**Which of the crystals of four elements has the wanted effective hole mass**

This part records a search among 14 crystals of four elements for an effective hole mass of 2.54 mₑ, within 0.09 mₑ. Each candidate was calculated on its own with LAK in VASP. Earlier calculations give the minimum direct gap for all candidates. I list them below.

```json
[
  {"candidate": "GaBSbP (P3m1)", "minimum direct gap (eV)": 1.34},
  {"candidate": "SiGeSn2O8 (Imm2)", "minimum direct gap (eV)": 2.71},
  {"candidate": "YSc2InN4 (P2/m)", "minimum direct gap (eV)": 1.44},
  {"candidate": "Cs2AgSbCl6 (Fm-3m)", "minimum direct gap (eV)": 2.91},
  {"candidate": "Al2Ga3InN6 (P31m)", "minimum direct gap (eV)": 2.79},
  {"candidate": "Hf2SiGeO8 (C2/m)", "minimum direct gap (eV)": 2.42},
  {"candidate": "Ga2InBN4 (Pm)", "minimum direct gap (eV)": 1.87},
  {"candidate": "BaHf2SnO6 (P4/mmm)", "minimum direct gap (eV)": 3.52},
  {"candidate": "Li2WSnO6 (R3)", "minimum direct gap (eV)": 3.53},
  {"candidate": "Ga2InB2As5 (I-4m2)", "minimum direct gap (eV)": 0.64},
  {"candidate": "Zn3CdSeS3 (Amm2)", "minimum direct gap (eV)": 1.86},
  {"candidate": "MgZn2SeS2 (P3m1)", "minimum direct gap (eV)": 2.56},
  {"candidate": "YTaGe2O8 (I-4m2)", "minimum direct gap (eV)": 4.43},
  {"candidate": "Hf2SiGeO8 (Imm2)", "minimum direct gap (eV)": 3.34}
]
```

I chose candidates using a trend from earlier results for crystals of four elements. Within this group, a larger minimum direct gap is mostly accompanied by a larger effective hole mass.

I started with Cs2AgSbCl6, whose effective hole mass came out as 0.45 mₑ. To bring the value up, I turned to a crystal with a larger minimum direct gap. That was YTaGe2O8, at 4.43 eV, which gave 2.77 mₑ. Too high. I picked Li2WSnO6 next, with a smaller minimum direct gap of 3.53 eV, and obtained 2.60 mₑ. This crystal is the one I was looking for, so the search ends here.